Using LDA in the unnamed code, we search for the share of Pd replaced by Pt at which the volume per atom of Pd2SiGe (Cm) equals 15.068 Å³, give or take 0.020 Å³. Since calculations could be done at 0, 25, 50, 87.5 and 100 % only, the question must be answered among these values.

The search opens with a run at 25 %, which gives 14.951 Å³. This is too low, and a single run does not tell us which way to move, so a second run is made at 0 %. It gives 14.849 Å³. The linear estimate from the last two runs is about 54 %. The nearest setting we can use is 50 %, giving 15.068 Å³. We stop here, since 15.068 Å³ at 50 % lies within the tolerance. This took three runs.